For PbSe (single layer), the share of Se replaced by S is varied until the electron affinity comes within 0.02 eV of 3.16 eV. All runs use PBE in GPAW. Calculations can be run at 0, 25, 50 and 100 % and at no other settings.

At 100 %, the first result is 2.84 eV. An extreme setting was tried first. The value it gave was too low. Only one direction is left open. With 25 %, the value is 3.16 eV. The search ends here, after two runs. The result is within the tolerance.